## Matching a required substitution energy within a set of zinc-doped crystals

I ask which of 10 zinc-doped crystals has a substitution energy of 7.05 eV, within 0.09 eV, and calculate the substitution energy one candidate at a time with PET-OMat-S in UPET. The change in volume per atom of each candidate is known from earlier calculations and is listed in the table below.

| candidate | crystal structure | defect | change in volume (%) |
|---|---|---|---|
| AgGaS2 | I-42d | Zn-doped, cell of 32 atoms | −0.041 |
| TaAl5Rh4 | P4/mmm | Zn-doped, cell of 40 atoms | −0.009 |
| LiH | R-3m | Zn-doped, −2.4% biaxial strain in the (111) plane, cell of 32 atoms | −0.020 |
| AlGa2As3 | Imm2 | Zn-doped, cell of 30 atoms | −0.256 |
| ScInCu2O4 | P2/m | Zn-doped, cell of 32 atoms | 0.157 |
| Ga3InP4 | Amm2 | Zn-doped, cell of 32 atoms | −1.737 |
| AlFe | CsCl type | Zn-doped, cell of 32 atoms | 0.245 |
| K2NaAlF6 | Fm-3m | Zn-doped, cell of 40 atoms | 2.470 |
| AlMoSi | P3_212 | Zn-doped, cell of 27 atoms | 0.081 |
| CuInS2 | P6_3/mmc | Zn-doped, cell of 32 atoms | −1.484 |

In earlier results for zinc-doped crystals, candidates with a larger change in volume per atom mostly showed a higher substitution energy. I choose the next candidate accordingly.

For the first candidate, Zn-doped AlFe, the calculation gives 1.15 eV. Since the value is too low, the next candidate should have a larger change in volume per atom. I take Zn-doped K2NaAlF6 (2.470 %), which yields 7.05 eV. The value agrees with 7.05 eV within the tolerance, so this crystal is the answer to the search.